We look for a maximum zone-centre phonon frequency without LO shift of 685 cm⁻¹, within 20 cm⁻¹, among 13 crystals of space group P6_3/mmc. Each candidate is calculated in turn with PET-OMAD-S in UPET.

We already have the mean atomic mass for all candidates, as listed here.

```
candidate  mean atomic mass (u)
Cu                           64
TaBeSi                       73
MoN                          55
BaNiS3                       58
BaLiSb                       89
InGeB                        66
NaNbSe2                      68
NaNbS2                       45
Zn2Bi                       113
Ti2Al3C4                     25
BaInAs                      109
ZrBeSi                       43
NbMoN2                       54
```

Earlier results for crystals of space group P6_3/mmc show that those with a higher mean atomic mass mostly have a lower maximum zone-centre phonon frequency without LO shift. This guides the choice of the next candidate.

First calculated: MoN, giving 618 cm⁻¹. Too low, so a lower mean atomic mass is wanted next. NaNbS2, with 45 u, gives 398 cm⁻¹. Contrary to the rule of thumb, NaNbS2 lands further from the target. The mean atomic mass is clearly not all that counts. We continue. Since the value lies below the target, we take Ti2Al3C4, whose mean atomic mass is lower at 25 u. Its result is 895 cm⁻¹. From the last two results, a straight line meets the target at a mean atomic mass of roughly 33 u. Among those left, ZrBeSi is nearest with 43 u, and its result is 675 cm⁻¹. So this crystal meets the target 685 cm⁻¹, and no further candidates need to be checked.